Here the question is which of 10 crystals that contain platinum reaches a product of resistivity and mean free path of 5.73 ×10⁻¹⁶ Ω m², within 0.20 ×10⁻¹⁶ Ω m². We answer it by calculating one candidate after another with PBEsol in VASP.

Earlier calculations supply the Fermi velocity for all candidates, and the table below lists them.

```
candidate,structure,mean Fermi velocity (×10⁵ m/s)
Al2Pt,CdI2 type,7.094
Pd3Pt,I4/mmm,2.695
MnCoPdPt,P4mm,3.090
MnPtSb,half-Heusler,7.773
CoPtSi2,P4/mmm,5.118
Cu2AgPt,R-3m,9.002
CoPt,P4/mmm,3.875
Cu3Pt,R-3m,8.568
Cu2Pt,Immm,6.436
Li2InPt,F-43m,8.792
```

The choice follows a trend from earlier results for crystals that contain platinum: those with a higher Fermi velocity mostly have a larger product of resistivity and mean free path. First in line is Pd3Pt, with a calculated product of resistivity and mean free path of 4.35 ×10⁻¹⁶ Ω m². The result falls short of the target. We turn to a crystal with a higher Fermi velocity, CoPt with 3.875 ×10⁵ m/s, and obtain 5.83 ×10⁻¹⁶ Ω m². This crystal is the one the search looks for, so the search ends.